This section determines the shear strain between [100] and [001] that brings the mean nearest-neighbour distance of Ti2CoCu (P4/mmm) to 2.575 Å within 0.004 Å. The calculations use PET-OMat-S in UPET. The setting must come from the list 0, +2.25, +4.5 and +6.75 %, as these are the only values at which a run is possible.

The first run, at +4.5 %, gives 2.550 Å.

The value falls short of the target, and one point alone gives no direction. We therefore run at +6.75 % and find 2.526 Å.

Drawing a straight line through the last two results, we expect the target at about +2.2 %. The nearest setting we can use is +2.25 %, which yields 2.575 Å.

This meets the target 2.575 Å within the tolerance and ends the search after three runs.